## Tuning the density of PtIrSiGe (Pmn2_1) by strain along [010] under uniaxial stress

Using PBE in CP2K, we looked for the strain along [010] under uniaxial stress at which the density of PtIrSiGe (Pmn2_1) comes to 13.048 g/cm³, allowing a deviation of 0.009 g/cm³. Calculations are available only at -2, -1, 0, +1 and +2 %, so the answer is limited to these settings.

The search began at 0 %, where the value is 12.954 g/cm³. It is known that stretching a crystal usually lowers its density. As the value so far is too low, the search turned to -1 %, where the result was 13.002 g/cm³. A straight line through the last two runs reaches the target at about -2.0 %. The nearest available setting is -2 %, which gives 13.052 g/cm³. The result falls within the tolerance, so no further runs are needed. In total the search took three runs.